Which of 12 crystals that contain germanium has a formation energy of -2.423 eV/atom, within 0.100 eV/atom? We calculate the formation energy one candidate at a time with PBEsol in CP2K.

The table below gives the known mean atomic mass of each candidate.

```
candidate,mean atomic mass (u)
RuGe2 (fluorite),82
Cd2SiGeAs2P2 (C2),67
Hf2GeSnO8 (Pm),56
Ni2Pt2Si3Ge (Pm),83
HfTiGe2O8 (P-1),42
Pt4SiGe (P-6m2),147
LaGePb (P-6m2),140
Cd2GeSnO6 (R3),51
TiGe (NiAs type),60
PdGe (Pmma),90
Ca2GeO4 (I4/mmm),31
W2SiGeTe8 (Pmmm),124
```

Earlier results for crystals that contain germanium show that those with a higher mean atomic mass mostly have a higher formation energy. We use this to guide the choice.

Our first calculation is for PdGe, and it gives a formation energy of -0.136 eV/atom. Since the result is above the target, we pick a crystal with a lower mean atomic mass, namely Ca2GeO4 (31 u). It gives -2.509 eV/atom. That matches the target of -2.423 eV/atom, so this is the crystal we were looking for, found after two runs.